Dependence of the lattice parameter c of TiAl2CoNi2 (Amm2) on pressure

For TiAl2CoNi2 (Amm2), the aim is a lattice parameter c of 8.8561 Å within 0.0100 Å, reached by varying the pressure. The runs use MS2 in VASP. Runs can be carried out at 0, 4, 8 and 12 GPa, and at no other setting.

The opening run is made at 4 GPa and gives 8.9449 Å. It is known that pressure usually shortens the lattice parameters. As the result so far is too high, the search moves to 8 GPa, where the value is 8.8555 Å. This value lies within the tolerance of the target, so the search stops here. Interpolation between the runs places a value of exactly 8.8561 Å at about 7.97 GPa.